**Crystals of space group Cm: selection by Debye temperature**

Task: find which of 16 crystals of space group Cm has a Debye temperature of 359.76 K, within 20.00 K. The Debye temperature is calculated for one candidate at a time with SevenNet-0+D3(BJ) in SevenNet. The candidates and their mean nearest-neighbour distances, as obtained in earlier calculations, are listed here.

```
candidate       mean nearest-neighbour distance (Å)
NaLi3Ta2Nb2O12                               1.9124
AlIn2AsN2                                    2.0929
AlIn2PN2                                     2.0789
Mg2ZnCd2HgO6                                 2.0391
Sc2SiGeO7                                    1.7565
AlIn6As6P                                    2.5645
Y3Al2In3N8                                   2.2426
Hf4SN4O                                      2.0388
Zn3CdO4                                      2.0133
Si4SN4O                                      1.7367
Mn2Cd2Te3Se                                  2.6353
Sc2Cd3SnO8                                   2.0926
Al2GaB3N6                                    1.6613
MgZnGeO4                                     1.8214
Li3PSe3S                                     2.2474
MgCdHgO3                                     2.0788
```

For crystals of space group Cm, earlier results link a larger mean nearest-neighbour distance to a mostly lower Debye temperature. The next candidate is chosen on that basis.

1. Run 1: MgCdHgO3, 221.45 K.
2. The value falls short of the target. Next is NaLi3Ta2Nb2O12, which has a smaller mean nearest-neighbour distance (1.9124 Å). Result: 259.07 K.
3. The result is too low. Sc2SiGeO7, with a smaller mean nearest-neighbour distance (1.7565 Å), follows and gives 561.11 K.
4. Linear estimate from the last two points: mean nearest-neighbour distance about 1.8604 Å. The closest remaining candidate is MgZnGeO4, at 1.8214 Å, which yields 362.70 K.

This is the crystal that was looked for, and the search ends.